We want the share of P replaced by As at which the formation energy of TaNbP2 (Cm) comes to -0.8636 eV/atom, give or take 0.0200 eV/atom. Calculations with PBEsol in VASP 6.6.1 should tell us. We can run the calculations at 0, 16.7, 50, 83.3 and 100 % and at no other settings.

Our first run is at 100 %. It comes out at -0.6740 eV/atom. Run one was already at the end of the range, and the value was too high. That leaves one direction to go, so the next run used 83.3 %. Result: -0.7341 eV/atom. A linear estimate from the last two points puts the target near 47 %, so we run the closest setting, 50 %, and get -0.8592 eV/atom. Good enough: it is inside the tolerance band around -0.8636 eV/atom, so no further runs are needed.